The task is to find the share of Pb replaced by Ag at which the longitudinal speed of sound of Pb (fcc) reaches 3.9 km/s, within 0.1 km/s, using PBEsol calculations in VASP. Runs are possible at 0, 25, 50, 75 and 100 % only, so the answer has to be one of these settings.

Starting at 25 %, the calculation gives 2.5 km/s. Since the value is below the target and a single run gives no direction, a second run follows at 75 %, giving 3.2 km/s.

That step was in the right direction yet too small. Going further, to 100 %, gives 3.9 km/s. Here the target of 3.9 km/s is met within the tolerance, after three runs in total.